Matching a required minimum direct gap within a set of crystals of three elements

One candidate at a time, PBEsol calculations in PySCF 2.15.1 give the minimum direct gap of 12 crystals of three elements, until one reaches 5.148 eV within 0.200 eV. Before these calculations, all structures had been relaxed with PBE.

For all candidates, the mean atomic mass is known beforehand:

```
candidate         structure  mean atomic mass (u)
YAlO3      cubic perovskite                  32.8
Cd2SeS                  R3m                  84.0
PbZrO3     cubic perovskite                  69.3
Al2CdTe4                I-4                  96.7
NaLiCl2              P4/mmm                  25.2
BaCd2P2               P-3m1                  84.8
YClO                 P4/nmm                  46.8
Nb2Pd3Se8              Pbam                  87.4
Cs2PtCl6              Fm-3m                  74.8
GeSn3O8                Cmmm                  46.4
Cs2ZrCl6              Fm-3m                  63.3
KTaO3      cubic perovskite                  53.6
```

Earlier results for crystals of three elements show that those with a higher mean atomic mass mostly have a smaller minimum direct gap. The search uses this to choose the next candidate.

1. The first run, for GeSn3O8, yields a minimum direct gap of 0.356 eV.
2. The result is too low, so the next candidate has a lower mean atomic mass: NaLiCl2, with 25.2 u. It gives 5.201 eV.

The result is close enough to the target, and the search stops at this crystal.